Our aim is a net spin moment per atom of 1.321 μB for MnCo6Pt (P4/mmm), within 0.010 μB. The setting to vary is the biaxial strain in the (100) plane, and each run is a PBE+rVV10L calculation in VASP. Before these calculations, all structures had been relaxed with PBEsol. Runs can be done at -0.75, 0, +0.75 and +1.5 %, but not at any setting in between or beyond.

The first run, at 0 %, gives 1.268 μB. Since the result is too low and the direction is not yet known, we make a second run at +0.75 %. The result is 1.327 μB. That falls close enough to 1.321 μB, and the search is done. Exactly 1.321 μB would correspond to about +0.674 %, interpolating between the runs.